This section finds the biaxial strain in its plane that gives GaTe (single layer) an effective hole mass of 1.747 mₑ, within 0.040 mₑ. All runs used PBE as implemented in GPAW 26.7.0. Only -0.75, 0, +0.75 and +1.5 % are available as settings for the runs.

We started at +1.5 %. This gives 1.487 mₑ. Since the first run used an extreme setting and came out too low, the search could only continue in one direction. +0.75 % was next and gave 1.647 mₑ. A straight line through the last two runs reaches the target at about +0.28 %. The nearest available setting is 0 %, which gives 1.867 mₑ. The target of 1.747 mₑ lies between the results for 0 % and +0.75 %. These settings are neighbours. Neither result is within the tolerance, so the search ends without a match. The closest result, 1.647 mₑ, came from +0.75 %. Interpolating linearly between the two gives about +0.41 %.